### The lattice parameter a of SrAlGe (P-6m2) as a function of share of Al replaced by Ga: work so far

Using SevenNet-l3i5 in SevenNet, we search for the share of Al replaced by Ga that brings the lattice parameter a of SrAlGe (P-6m2) to 4.3403 Å, accepting any result within 0.0008 Å. The setup allows runs at 0, 25, 50, 75 and 100 % only, and nothing in between.

Our first calculation was done at 75 %. It gives 4.3380 Å. The result falls short of the target, but one run alone cannot show which way to move. We therefore ran 50 %, which gives 4.3341 Å.

Taking a straight line through the last two runs, we expect the target near 90 %. The run at 100 %, the nearest setting available, gives 4.3404 Å. That result falls inside the tolerance, and the search ends after three runs.